# Searching among crystals of three elements for a target Debye temperature

Goal: find which of 12 crystals of three elements has a Debye temperature of 583.70 K, within 20.00 K. We calculate the Debye temperature one candidate at a time with SevenNet-l3i5 in SevenNet. Each candidate's mean nearest-neighbour distance is known from previous calculations and listed below.

```
candidate  structure  mean nearest-neighbour distance (Å)
Cs4AgF5         C2/m                                 2.60
Al3CuRh        P-3m1                                 2.48
GeSnO4       P-42_1m                                 1.95
TiTaAl2         Pmmm                                 2.82
ZrSiC2        P6_3mc                                 1.99
Al5Ga3Au4      P-43m                                 2.64
Sc5Al2As7       C2/m                                 2.67
Ta2WN3           R32                                 2.20
Rb2WCl6        Fm-3m                                 2.67
ZrNbC           P3m1                                 2.24
HfVO4         I4_1md                                 1.96
GeCO4            I-4                                 1.47
```

In earlier results for crystals of three elements, those with a larger mean nearest-neighbour distance mostly showed a lower Debye temperature. So we lean on the mean nearest-neighbour distance when choosing.

Starting with Al3CuRh: 368.49 K. Too low, so we chose GeSnO4, with a smaller mean nearest-neighbour distance of 1.95 Å. It gives 590.67 K. So this crystal is the one the search was after. Done after two runs.